# Matching a required shear modulus within crystals of three elements

The question is which of 11 crystals of three elements has a shear modulus of 36.2 GPa, within 3.0 GPa. I calculate the shear modulus with PET-OMAD-S in UPET, one candidate at a time.

I collected the mean nearest-neighbour distance of the candidates from earlier calculations in the following table.

```
candidate         mean nearest-neighbour distance (Å)
TaNbP2 (Pc)                                     2.512
ZnSnSb2 (I-42d)                                 2.672
In2PN (P3m1)                                    2.268
Al3As2P (P3m1)                                  2.411
Y3Si2Br (P-3m1)                                 2.849
CuW2O6 (Fm-3m)                                  2.004
AlAgS2 (I-42d)                                  2.325
ZnPtGe2 (P-3m1)                                 2.543
AlCu2Ag2 (I4mm)                                 2.570
Ga3BiAs2 (I-4m2)                                2.518
TiAlN2 (P4/mmm)                                 2.064
```

Earlier results for crystals of three elements show that those with a larger mean nearest-neighbour distance mostly have a lower shear modulus. This relation guides the choice among the candidates.

First run: ZnPtGe2, giving 12.9 GPa.

That is too low, so the next candidate should have a smaller mean nearest-neighbour distance. I chose Al3As2P, whose mean nearest-neighbour distance is 2.411 Å. It gives 37.5 GPa.

This is the crystal I was looking for, so the search ends here.